Which thickness of a film with (110) faces gives KCl (CsCl type) a band gap of 5.133 eV, within 0.006 eV, is determined here by calculations with r2SCAN in VASP 6.6.1. Runs could be performed at 7.9, 10.6, 13.2 and 15.9 Å and at no other settings.

At 10.6 Å, the first run yields 5.088 eV. A second run at 7.9 Å is needed, because the value is too low and one run does not reveal which way to move. It gives 5.002 eV. Going the other way to 15.9 Å gives 5.130 eV, since the last step led away from the target. Since this is within the tolerance of the target value, the search was complete after three runs.